This search asks at which biaxial strain in the (001) plane the mean nearest-neighbour distance of CdCoSb2S2 (Pm) reaches 2.3866 Å, within 0.0006 Å. LDA calculations in VASP 6.6.1 answer it. Runs exist only at the following settings: -3, -2, -1 and 0 %.

Starting at 0 %, the calculation gives 2.3899 Å. The value so far is too high. Since stretching a crystal usually moves its atoms apart, the search moves to -2 %, which gives 2.3835 Å. Drawing a straight line through the last two results, we expect the target at about -1.0 %. The run at -1 %, the nearest option, yields 2.3865 Å. That matches the target of 2.3866 Å within the tolerance, and the search ends after three runs.